# Maximum zone-centre phonon frequency without LO shift across crystals that contain magnesium: a targeted search

This experiment searches 11 crystals that contain magnesium for a maximum zone-centre phonon frequency without LO shift of 981.10 cm⁻¹, with a tolerance of 30.00 cm⁻¹. The maximum zone-centre phonon frequency without LO shift of each candidate is obtained separately with PBEsol in the unnamed plane-wave code.

Below is the known mean atomic mass of every candidate.

| candidate | mean atomic mass (u) |
|---|---|
| Ca3LiMgB3N6 (R-3m) | 19 |
| MgV2O6 (C2/m) | 25 |
| Ca2MgO3 (P-3m1) | 25 |
| MgHgS2 (Cm) | 72 |
| MgZn4S5 (I-4m2) | 45 |
| MgCd2HgS4 (I-42m) | 72 |
| MgZr2BrN3 (P4/mmm) | 47 |
| MgTiGeO5 (Amm2) | 28 |
| BaMg4 (I4/mmm) | 47 |
| Mg3HgTe3S (Pmm2) | 86 |
| Mg2VGaP4 (I-4) | 37 |

Among crystals that contain magnesium, earlier calculations indicate that a higher mean atomic mass usually goes with a lower maximum zone-centre phonon frequency without LO shift, and the search is guided accordingly. MgCd2HgS4 is calculated first, giving a maximum zone-centre phonon frequency without LO shift of 342.35 cm⁻¹. Since the value lies below the target, Mg2VGaP4 is chosen for its lower mean atomic mass of 37 u. Its result is 420.28 cm⁻¹. Below target. Next: MgV2O6, lower mean atomic mass (25 u). Result: 1001.81 cm⁻¹. This is the crystal that was sought, and the search ends.